# Screening crystals of space group Imma for a given formation energy

The aim is to find, among 10 crystals of space group Imma, one whose formation energy equals −2.928 eV/atom within 0.100 eV/atom. Candidates are calculated one at a time with MACE-MPA-0, using MACE 0.3.16. Earlier calculations provide the mean nearest-neighbour distance of each candidate, listed as follows.

| candidate | mean nearest-neighbour distance (Å) |
|---|---|
| TaNbS5 | 2.3681 |
| MgSn2O4 | 2.1112 |
| InTl | 3.4562 |
| Ca3SiO | 2.5271 |
| ScAlO3 | 1.9281 |
| YScIn2N4 | 2.3394 |
| HfSnSe4 | 2.7129 |
| LaMnFe | 2.7865 |
| TaNbO5 | 1.9562 |
| MnCoNiS4 | 2.2131 |

Earlier results for crystals of space group Imma link a larger mean nearest-neighbour distance to a higher formation energy in most cases, and the candidates are chosen accordingly.

1. The calculation begins with TaNbS5 and yields −0.609 eV/atom.
2. Being above the target, the result calls for a smaller mean nearest-neighbour distance. The next candidate, ScAlO3 at 1.9281 Å, gives −3.343 eV/atom.
3. Drawing a straight line through the last two points gives a mean nearest-neighbour distance of about 1.9949 Å for the target. TaNbO5, with 1.9562 Å, is the nearest of those left and gives −2.876 eV/atom.

This crystal meets the target, and no further candidates are examined.